This search looks among 13 crystals that contain indium for a band gap of 0.966 eV within 0.040 eV. Candidates are taken one by one, and each is calculated with PBEsol in Quantum ESPRESSO. The table gives the known mean atomic mass of every candidate.

```
candidate,structure,mean atomic mass (u)
AlIn3N4,Pc,53.4
Y2Sc3In2N7,R3m,45.7
In4Au3Sn2,P-3m1,143.1
InGe,CsCl type,93.7
In2AgAu,P3m1,133.6
AlGa3In4N8,P-4,50.5
Al6InSb5As2,Imm2,74.0
La2In8Co,P4/mmm,114.1
In3SbS3,R3c,80.3
In2SiSnO7,Cm,44.4
AlGa2In2As5,Imm2,77.1
AlGaInBP4,Cm,43.3
Al2In3Sb3As2,R3m,91.4
```

Earlier results for crystals that contain indium show that those with a higher mean atomic mass mostly have a smaller band gap, and we use this to guide the choice.

First, In2SiSnO7 is calculated, with a result of 1.999 eV. This is too high, so we move to a crystal with a higher mean atomic mass: La2In8Co, with 114.1 u. It gives 0.000 eV. We next take In3SbS3, whose mean atomic mass of 80.3 u is closest to the linear estimate of 80.4 u from the last two results. It gives 0.950 eV. This crystal therefore meets the target of 0.966 eV, and the search is complete.